Crystals of three elements: picking a crystal by its minimum direct gap

We search 10 crystals of three elements for a minimum direct gap of 0.77 eV within 0.07 eV, computing one candidate at a time with LDA in GPAW. All calculations use geometries relaxed beforehand with r2SCAN+rVV10.

You start from the known mean atomic masses of the candidates, listed below.

```
candidate  structure  mean atomic mass (u)
Hf2TiS6        P-31m                 66.36
GaB2N3          Cmcm                 22.23
NiPS3           C2/m                 37.17
IrTe6I3         R-3c                133.85
AlGeTe3        P-31m                 96.48
WMoO6             Pm                 46.97
InBN2           Aem2                 38.41
Mo4Te7Se          Cm                113.00
AlB2N3            Cm                 15.10
Pb2SeS          Amm2                131.36
```

Earlier results for crystals of three elements show that a higher mean atomic mass mostly goes with a smaller minimum direct gap. We use this to choose the next candidate.

1. The search begins with GaB2N3. The calculation yields a minimum direct gap of 2.55 eV.
2. That is too high, so the next candidate has a higher mean atomic mass: Mo4Te7Se, with 113.00 u. It gives 0.90 eV.
3. A straight line through the last two results puts the target at a mean atomic mass of about 120.15 u. Of the candidates left, Pb2SeS comes nearest with 131.36 u, and it gives 0.80 eV.

That matches the target of 0.77 eV, and the search ends after three runs.